Searching crystals that contain copper for a given mean nearest-neighbour distance

This section searches 8 crystals that contain copper for a mean nearest-neighbour distance of 2.5503 Å, with a tolerance of 0.0100 Å. The calculations use PBE in VASP and proceed candidate by candidate.

For each candidate, the mean atomic mass is known in advance, as listed below.

<table>
<tr><th>candidate</th><th>structure</th><th>mean atomic mass (u)</th></tr>
<tr><td>Ti2NiCu3W2</td><td>I4mm</td><td>89.1</td></tr>
<tr><td>Ni2Cu3Rh3</td><td>R-3m</td><td>77.1</td></tr>
<tr><td>CuAgAu2</td><td>P4/mmm</td><td>141.3</td></tr>
<tr><td>CuAu2Sn3</td><td>Cmc2_1</td><td>135.6</td></tr>
<tr><td>AlCu6Bi</td><td>Pmm2</td><td>77.2</td></tr>
<tr><td>La2MgCu2</td><td>P4/mbm</td><td>85.8</td></tr>
<tr><td>CuAgBr2</td><td>P-4m2</td><td>82.8</td></tr>
<tr><td>Ga2InCuO4</td><td>P-6m2</td><td>47.7</td></tr>
</table>

Among crystals that contain copper, a higher mean atomic mass has mostly gone with a larger mean nearest-neighbour distance in earlier results. The search uses this to choose among the candidates.

For CuAgAu2, the first candidate, the calculation yields 2.7593 Å.

The value lies above the target. A lower mean atomic mass is called for, and CuAu2Sn3, at 135.6 u, gives 2.7584 Å.

Since the value is too high, the next candidate should have a lower mean atomic mass. For Ti2NiCu3W2 (89.1 u), the result is 2.5800 Å.

The last two results define a straight line. It reaches the target at a mean atomic mass of roughly 81.4 u, so CuAgBr2, at 82.8 u, is next. Its value is 2.5483 Å.

The target is reached with CuAgBr2, which gives 2.5483 Å.